Target: Fermi velocity of NiCuTeSe (R3m) equal to 5.725 ×10⁵ m/s within 0.020 ×10⁵ m/s, varying pressure. Method PBEsol, code Quantum ESPRESSO 7.5. There are no runs outside 0, 4, 8 and 12 GPa, so intermediate settings cannot be checked.

At 0 GPa the result is 5.467 ×10⁵ m/s. Too low at the extreme setting means the remaining settings are all on one side. The next run uses 8 GPa and returns 5.718 ×10⁵ m/s. That is within the tolerance of the target, so the search stops here after two runs.